Goal: the biaxial strain in the (100) plane that brings the density of Fe4Co3Pt (P4/mmm) to 10.132 g/cm³, within 0.006 g/cm³. Each run is a calculation with PBE in the unnamed plane-wave code. Runs are possible only at the following settings: -2, -1, 0, +1 and +2 %.

Starting at +2 %, the calculation gives 9.995 g/cm³. The value so far is too low. Since stretching a crystal usually lowers its density, the next run moves to +1 %, which gives 10.059 g/cm³. Linearly, the last two runs point to about -0.1 %. The run at 0 %, as close as the settings allow, gives 10.105 g/cm³. From the last two runs, a linear estimate gives -0.6 %. The closest setting available is -1 %, and it gives 10.134 g/cm³. With this result inside the tolerance, the search is complete after four runs.